The search covers 11 sheets that contain indium, looking for an ionisation energy of 5.43 eV with a tolerance of 0.10 eV. Each candidate is calculated separately with HSE06 in VASP 6.6.1. Geometries come from a separate, earlier relaxation with PBE+D3(BJ). Earlier calculations provide the band gap of all candidates, as summarized below.

```
candidate                     form  band gap (eV)
InClO                 single layer          4.141
Ga5InTe6                  2 layers          1.822
InS                       4 layers          1.944
InSe       turned 180°, Se over Se          1.982
InBiTeSe2             single layer          0.965
InAgCl4                   2 layers          3.378
GaInTe2               single layer          2.195
InCuTe2                   3 layers          1.079
InTe       turned 180°, Te over In          1.553
GaInSeS               single layer          2.278
InAgI4                single layer          1.647
```

Earlier results show a trend among sheets that contain indium: the band gap and the ionisation energy mostly rise together, so a larger band gap points to a higher ionisation energy. The candidates are chosen accordingly.

The search opens with InSe, at 6.19 eV.

The next candidate, InTe, has a smaller band gap of 1.553 eV, chosen because the last result was too high. Its result is 5.40 eV.

With this result the crystal sought is found, and no further candidates are examined.